Using PBEsol in VASP 6.6.1, we search for the pressure at which the lattice parameter a of YNiBi (half-Heusler) comes to 6.31 Å, allowing a deviation of 0.01 Å. Our calculations admit no settings other than 0, 2, 4 and 8 GPa.

We begin at 0 GPa and obtain 6.39 Å.

The value so far is too high. Since pressure usually shortens the lattice parameters, the next run moves to 4 GPa, which gives 6.30 Å. The value falls within the tolerance, which concludes the search.